For B2PN (P3m1), which pressure gives a band gap of 0.52 eV, within 0.01 eV? Each run is an r2SCAN calculation in VASP. Runs can be made only at 0, 1.5, 3 and 4.5 GPa. Settings in between cannot be run.

The first run is at 1.5 GPa. It gives 0.62 eV. A second run is needed to find the direction, since the value is too high. At 0 GPa it gives 0.67 eV. From the last two runs, a straight line puts the target at about 4.5 GPa. At 4.5 GPa the value is 0.52 eV. This lies within the tolerance. The search ends.